Identifying which of the crystals that contain phosphorus meets a set effective electron mass

Among 12 crystals that contain phosphorus, a crystal with an effective electron mass of 0.46 mₑ, within 0.02 mₑ, was sought. Candidates were calculated one after another using PBEsol in VASP. The following values of minimum direct gap, one per candidate, came from earlier calculations.

```
candidate	structure	minimum direct gap (eV)
Al2Ga2As3P	Cm	0.993
GaIn4P5	Imm2	0.684
Ga4As3P	R3m	0.675
GaIn3P4	R3m	0.481
CsP2H5O8	P-1	5.489
Ag6SbPSe6	R3	1.071
Ga8SbAs6P	Pmm2	0.311
K4AgAuSbP	Cm	1.103
SrCaPI	Pmm2	1.094
Al2In3As3P2	Cm	0.814
AlGa2As2P	Cm	1.258
Al8As5P3	P2	1.330
```

Candidates were picked using a trend seen in earlier results for crystals that contain phosphorus, where those with a larger minimum direct gap mostly showed a larger effective electron mass.

Starting with AlGa2As2P, the result was 0.09 mₑ. To bring the value up toward the target, CsP2H5O8 was taken next for its larger minimum direct gap of 5.489 eV. The result was 0.50 mₑ. To bring the value down toward the target, Al8As5P3 was taken next for its smaller minimum direct gap of 1.330 eV. The result was 0.30 mₑ. Outcome of the search: no match. Following the results and the rule used to choose candidates, the minimum direct gap of the wanted crystal was expected to lie between 1.330 eV and 5.489 eV. No untried candidate was in that window. The closest value, 0.50 mₑ, came from CsP2H5O8.